Finding the biaxial strain in the (0001) plane that gave SiSe2 (CdI2 type) a set mean nearest-neighbour distance

Calculations with LDA in Quantum ESPRESSO were used to find the biaxial strain in the (0001) plane that brought the mean nearest-neighbour distance of SiSe2 (CdI2 type) to 2.4743 Å, within 0.0010 Å. Runs were possible only at 0, +0.75, +1.5 and +2.25 %.

Run 1 was made at 0 % and gave 2.4482 Å. Since the value was too low and stretching a crystal usually moves its atoms apart, the setting was moved to +0.75 %. That run gave 2.4571 Å.

The last two results, joined by a straight line, put the target near +2.20 %. The next run was at +2.25 %, the closest available, and gave 2.4749 Å. The result lay within the tolerance, so the search stopped there.